**Dependence of the volume per atom of Sn2SeS3 (Cm) on biaxial strain in the (100) plane**

We searched for the biaxial strain in the (100) plane at which the volume per atom of Sn2SeS3 (Cm) equals 23.80 Å³ to within 0.04 Å³. All runs used PBE+D3 as implemented in VASP. The calculations are limited to -1.5, -0.75, 0, +0.75 and +1.5 %.

The initial run at 0 % resulted in 24.21 Å³. So far the result is too high. It is known that stretching a crystal usually gives it more volume. The search therefore moves to -1.5 %. There the value is 23.78 Å³. This meets the tolerance. In total, the search required two runs.